At which biaxial strain in the (0001) plane does the strain normal to the plane of NaMo6Se8 (R-3) reach -1.038 %, within 0.100 %? This section answers the question with GFN1-xTB calculations in tblite. The runs can only be made at the following settings: -2.4, -1.2, +1.2 and +2.4 %.

As a starting point, we take -2.4 %. The result is 1.272 %. To correct a value that is too high, we use the fact that a crystal that is stretched in a plane usually gets thinner across it. This leads to +1.2 %, and the run gives -0.526 %.

If we draw a straight line through the last two results, it meets the target at roughly +2.2 %. We use the closest setting, +2.4 %, and obtain -1.014 %. This is within the tolerance, so the search ends after three runs.